This search covers 11 crystals that contain oxygen. It looks for a Debye temperature of 205.92 K, within 5.00 K. Each run is a PBEsol calculation in the unnamed code for a single candidate. The volume per atom of each candidate is known from earlier calculations. The values are listed below.

```
candidate	structure	volume per atom (Å³)
NbTlO4	P2/c	12.8
La2ReO5	P4/n	14.3
MgHfTa2O8	P2	11.5
LuGaIn2O6	P-6m2	12.8
ZrTiSn2O6	R3m	13.3
IrWO4	I4_1md	11.0
V2O5	Pmmn	12.7
Ti2SnO6	C2	18.8
MgIn4CdO8	F-43m	13.4
Li2NbVO6	R-3	9.8
LiGaO2	P4_12_12	11.2
```

For crystals that contain oxygen, earlier results link the volume per atom to the Debye temperature. A larger volume per atom mostly means a lower Debye temperature. Candidates are chosen accordingly. First, MgHfTa2O8 is tried. Its Debye temperature is 442.55 K. Since the value is too high, La2ReO5 follows. Its volume per atom of 14.3 Å³ is larger. The calculation gives 369.88 K. The value lies above the target. So the next candidate should have a larger volume per atom. Ti2SnO6 is chosen, at 18.8 Å³. Its result is 204.24 K. Its value meets the target of 205.92 K within the tolerance. The search stops with this crystal.